I wanted one of 12 crystals that contain antimony with a minimum direct gap of 1.239 eV, within 0.080 eV. The candidates were calculated one by one with r2SCAN in GPAW. The crystal structures were relaxed beforehand with a different method, PBE. The table lists the mean atomic mass of each candidate, which was known beforehand:

| candidate | mean atomic mass (u) |
|---|---|
| Li2TaSbO6 (P4/m) | 41 |
| NbFeSb (half-Heusler) | 90 |
| B4SbAsP2 (Cm) | 38 |
| Al2GaSb3 (P3m1) | 81 |
| LiSbO2 (R-3m) | 40 |
| ScAlSb2 (P3m1) | 79 |
| Ga4SbAsP2 (Cm) | 67 |
| Al4SbAsP2 (Cm) | 46 |
| Al2GaInSb4 (P-42m) | 91 |
| Ga5SbP4 (Imm2) | 59 |
| Ga4Sb3P (P-43m) | 84 |
| Li3Sb (P6_3/mmc) | 36 |

Among crystals that contain antimony, the earlier data show mean atomic mass and minimum direct gap mostly moving in opposite directions: a higher mean atomic mass usually means a smaller minimum direct gap. The choice of candidates follows that. The first candidate is Ga4SbAsP2, and its minimum direct gap comes out at 0.246 eV. The value falls short, so the search moves to a lower mean atomic mass. Li2TaSbO6, with 41 u, comes out at 3.086 eV. From the last two results, a linear estimate gives a mean atomic mass of about 58 u. Of the remaining crystals, Ga5SbP4 is nearest with 59 u. Its result is 0.952 eV. Too low. Moving to a lower mean atomic mass, the next candidate is Al4SbAsP2 (46 u), which gives 1.209 eV. This crystal fits 1.239 eV, which means the search is over after four runs.